## The biaxial strain in the (10-10) plane at which TaVC2 (R-3m) reaches a chosen volume per atom

The volume per atom of TaVC2 (R-3m) depends on the biaxial strain in the (10-10) plane, and the task is to find the setting at which it equals 10.000 Å³ within 0.020 Å³. All calculations use PET-OMAD-S in UPET. It should be kept in mind that the runs are restricted to the settings 0, +1, +2 and +3 %.

As a starting point, a run at 0 % yields 9.886 Å³. Stretching a crystal usually gives it more volume, as is known from physics. With the current value too low, this fixes the side on which the next setting lies, and +2 % was therefore run. Its result was 10.130 Å³. Drawing a straight line through the last two runs places the target near +0.9 %. The closest setting that can be used is +1 %, and there the result is 10.005 Å³. This is close enough to the target to end the search, which took three runs in total.